Using PET-OMAD-S in UPET, we calculated the longitudinal speed of sound of one candidate at a time, looking among 12 crystals of three elements for a value of 5.83 km/s within 0.10 km/s. The table below lists the mean nearest-neighbour distance of each candidate, taken from earlier calculations.

```
candidate     structure  mean nearest-neighbour distance (Å)
CaRu2P2          I4/mmm                                 2.48
Hf4TaC5            R-3m                                 2.28
Nb4Se3S           P-6m2                                 2.54
Si8GeSn              P1                                 2.38
Zn3CdSe4           P3m1                                 2.46
Al2NiCu             R3m                                 2.46
HfNiGe     half-Heusler                                 2.51
LuAuSn     half-Heusler                                 2.85
Al2TeS2          I4_1md                                 2.34
Mg4AgAu3          Im-3m                                 2.82
WSiC2               R3m                                 1.92
Al2RuOs          P4/mmm                                 2.58
```

For crystals of three elements, earlier results indicated that a larger mean nearest-neighbour distance mostly went with a lower longitudinal speed of sound. We used this to choose among the candidates.

We began with Nb4Se3S and obtained 5.53 km/s.

Since the value was below the target, the search moved to a smaller mean nearest-neighbour distance with CaRu2P2, at 2.48 Å, which gave 5.84 km/s.

The result was within the tolerance of the target, which identified this crystal as the one sought.